This entry determines, by calculations with EAM in LAMMPS, the strain along [001] under uniaxial stress that brings the volume per atom of W2Mo5 (C2/m) to 15.71 Å³ within 0.01 Å³. Results can be obtained at -1.5, -1, -0.5 and 0 % and at no other setting.

The search begins at 0 %, which gives 15.77 Å³.

The search has so far produced a value that is too high. Because stretching a crystal usually gives it more volume, it proceeds to -1 %, where the result is 15.71 Å³.

The result meets the target within the tolerance, and the search stops here, after two runs.